The aim is to find the pressure at which BaSrHf2O6 (Imm2) has a volume per atom of 13.764 Å³, within 0.070 Å³. Method: r2SCAN in the unnamed code. Calculations can be done at 0, 5, 10 and 20 GPa and at no other setting.

At 0 GPa the result is 14.151 Å³. So far the result is too high. Because pressure lowers the volume per atom, the search moves to 10 GPa, which gives 13.407 Å³. A straight line through the last two runs reaches the target at about 5.2 GPa. The nearest available setting is 5 GPa, which gives 13.753 Å³. This meets the target of 13.764 Å³ within the tolerance, and the search ends after three runs.